### Solving for the strain along [1-100] under uniaxial stress at which CdMoSiO6 (P312) reaches a target volume per atom

The strain along [1-100] under uniaxial stress is varied for CdMoSiO6 (P312). The aim is a volume per atom of 11.269 Å³, with a tolerance of 0.007 Å³. VASP computes each run with PBEsol. We can run the calculation at 0, +1.2, +2.4 and +3.6 %, and at no other setting.

First run: at 0 %, the value is 11.215 Å³. The value so far is too low. We know that stretching a crystal usually gives it more volume. The next setting is therefore +2.4 %. It gives 11.284 Å³.

The results at 0 % and +2.4 % bracket the target. We try +1.2 %, which lies in between. The value is 11.248 Å³. The search ends without a match. Neighbouring settings +1.2 % and +2.4 % bracket the target 11.269 Å³. Both results lie outside the tolerance. Setting +2.4 % comes closest, with 11.284 Å³. Interpolating between the two gives about +1.9 %.

The table lists every run described above, in the order in which it was made.

```
strain (%)  volume per atom (Å³)
0                         11.215
2.4                       11.284
1.2                       11.248
```